Among 16 crystals of four elements, one with a minimum direct gap of 2.5 eV (tolerance 0.1 eV) is sought. Each candidate is calculated in turn with PBE in Quantum ESPRESSO 7.5.

From earlier calculations, the candidates have the following mean nearest-neighbour distances.

```
candidate   structure  mean nearest-neighbour distance (Å)
Al2GaInSb4      P-42m                               2.7230
K2Al2SO3         R-3m                               2.2075
La3Ge2N3O4       Immm                               2.1469
Zn4B3SbO10         Cm                               1.5824
TaGaSn2O6      P4/mmm                               2.1188
Li2NbSbO6         R-3                               1.9845
Sc2HfPbO6      P4/mmm                               2.1446
TiPbSO2          P4mm                               2.1564
Sr2ZrSnO6        Pmna                               2.1763
HfSnPb2O6       Fm-3m                               2.2395
GaB2PN2          P3m1                               1.6584
CsTlHBr          P4mm                               2.7796
SrZnPF         P4/nmm                               2.4930
LaAl2BiO6        Imm2                               2.0158
Mg2SiGeO6          R3                               1.8672
NaSrIn3P4       P-43m                               2.6782
```

The choice is guided by earlier results for crystals of four elements: a larger mean nearest-neighbour distance mostly means a smaller minimum direct gap. The first candidate is Mg2SiGeO6, with a minimum direct gap of 4.6 eV. Too high. Next is SrZnPF, whose mean nearest-neighbour distance is larger (2.4930 Å). Result: 0.9 eV. A linear estimate places the target near a mean nearest-neighbour distance of 2.2224 Å. Of the remaining candidates, K2Al2SO3 (2.2075 Å) is closest and yields 2.9 eV. The last two results, joined by a straight line, point to a mean nearest-neighbour distance near 2.2646 Å. HfSnPb2O6, at 2.2395 Å, comes nearest and gives 2.5 eV. This matches 2.5 eV within the tolerance, so this crystal is the one looked for.